The transverse strain of ZrNbMn (Imma) was calculated with VASP 6.6.1 at the PBE level for several values of the strain along [001] under uniaxial stress, until a value of 0.607 % was reached within 0.060 %. Runs can be performed only at the settings -1.6, -0.8, +0.8 and +1.6 %, and no intermediate values are accessible.

The search was started at +1.6 %, where -0.633 % was found.
The value obtained so far was too low. Since a crystal that is stretched in one direction usually shrinks across it, the search moved to -0.8 %, which gave 0.314 %.
A straight line through the last two runs reaches the target at about -1.54 %. The nearest available setting, -1.6 %, gave 0.632 %.
With this value, the target is reproduced within the tolerance, and the search was terminated.